Which biaxial strain in the (010) plane brings the density of Ba2CoH6O6 (P2_1/c) to 4.32 g/cm³? We accept results within 0.01 g/cm³. Each run is done with the unnamed plane-wave code at the PBE level. Runs are only possible at 0, +1.2, +2.4 and +3.6 %.

Run 1 is at 0 % and gives 4.37 g/cm³.
The last result is too high. The relevant physics is that stretching a crystal usually lowers its density. +2.4 % lies on the side this suggests. Its result is 4.27 g/cm³.
A linear estimate from the last two points puts the target near +1.2 %. We run +1.2 %, the closest setting. It gives 4.32 g/cm³.
The result falls within the tolerance. The search is done, with three runs in total.